# The density of TaWTeSe3 (P3m1) as a function of the strain along [1-100] under uniaxial stress

The question is this. At which strain along [1-100] under uniaxial stress does the density of TaWTeSe3 (P3m1) reach 8.86 g/cm³, within 0.01 g/cm³? Calculations with rev-vdW-DF2 in VASP will answer it. The choice of setting is limited. A run can be made at -1, 0, +1 and +2 % only.

The search starts at 0 %, which gives 8.96 g/cm³. So far the result is too high. It is known that stretching a crystal usually lowers its density. The search therefore moves to +1 %. The value there is 8.91 g/cm³.

On a linear estimate, the target lies at about +2.0 %. The nearest setting we can use is +2 %. There the value is 8.86 g/cm³. The target of 8.86 g/cm³ is thus met. The search required three runs.